A target minimum direct gap among crystals of space group P3m1

A minimum direct gap of 0.6 eV, to within 0.1 eV, is wanted from among 11 crystals of space group P3m1. The minimum direct gap is worked out in PySCF with HSE06, one crystal at a time. Before these calculations, each structure was relaxed using r2SCAN. Below are the candidates and their already known mean atomic mass.

```
candidate   mean atomic mass (u)
GaIn3N4                    58.78
SiGe                       50.36
ZnHg2Te3                  141.56
ScGa2BN4                   31.41
YScGaN3                    40.93
AlInSbP                    73.63
Cd4TeSe2S                  95.91
Zn3HgTe4                  113.39
Si3Ge                      39.22
Cd3HgSe2S2                 94.99
LaScO3                     46.37
```

Earlier results suggest a rule for crystals of space group P3m1. Those with a higher mean atomic mass mostly show a smaller minimum direct gap, and the next candidate is picked accordingly.

Si3Ge is calculated first and gives 1.4 eV. Since the value is too high, GaIn3N4 is chosen for its higher mean atomic mass of 58.78 u. Its result is 0.8 eV. Linear estimate from the last two results: a mean atomic mass of about 65.30 u. The closest remaining candidate is AlInSbP, at 73.63 u. It gives 0.6 eV. Having found the crystal that meets the target, the search stops after three runs.